# Tuning SnSeS (P3m1) to a target minimum direct gap by way of the pressure

Target: a minimum direct gap of 1.783 eV for SnSeS (P3m1), within 0.009 eV, to be reached by adjusting the pressure. Runs use HSE06 in PySCF. Relaxation was done separately, with PBE+D3(BJ), ahead of these calculations. The settings open to us are limited to 0, 1, 2, 3 and 4 GPa.

A first calculation at 0 GPa yields 1.892 eV. 2 GPa comes next, because the first run, made at an extreme setting, gave too high a value and left settings on one side only. Result: 1.755 eV.

The results at 0 GPa and 2 GPa bracket the target. A run at 1 GPa, in between, gives 1.802 eV. Neither 1 GPa nor 2 GPa is within the tolerance, although 1.783 eV falls between their results and no available setting lies between them. Best: 1 GPa, 1.802 eV. Interpolating linearly gives about 1.4 GPa.